## Screening sheets that contain tellurium for a target interlayer binding energy

Calculations with rev-vdW-DF2 in VASP 6.6.1, done for one candidate at a time, are used to find which of 14 sheets that contain tellurium has an interlayer binding energy of 0.1818 J/m², within 0.0100 J/m².

For each candidate, earlier calculations provide the layer spacing:

```
candidate,form,layer spacing (Å)
CoTe2,"parallel, Te over Te",6.0109
GeSb2Te3S,"parallel, Te over Te",14.5208
SnBiSbTe4,"parallel, Te over a deeper Te",13.9618
HgPbTe2,"turned 180°, Te over Te",9.3436
WTe2,"turned 180°, Te over Te",7.7848
GeBi2Te4,"turned 180°, Te over Te",15.2511
PtTe,"turned 180°, Te over Pt",7.0444
VTe2,"parallel, Te over a hollow",6.7782
Bi2Te2Se,"parallel, Te over Bi",10.4268
NbTeSe,"parallel, Se over Nb",6.6088
Sc2GeTe2Se2,"turned 180°, Se over Se",14.1146
SnSb2Te4,"parallel, Te over a deeper Te",13.8651
Ga2TeSe,"turned 180°, Se over Ga",8.2679
Cr2TeSe2,"turned 180°, Te over Se",9.9234
```

For sheets that contain tellurium, earlier results point to a trend: a larger layer spacing mostly comes with a lower interlayer binding energy. The choice of candidates follows it. For CoTe2, the first candidate, the result is 0.4398 J/m². For SnSb2Te4, chosen for its larger layer spacing of 13.8651 Å after a result that was too high, the calculation gives 0.3566 J/m². This is too high, so a crystal with a larger layer spacing comes next: GeBi2Te4, whose layer spacing is 15.2511 Å. It gives 0.1795 J/m². This is the crystal that was looked for, and the search ends here.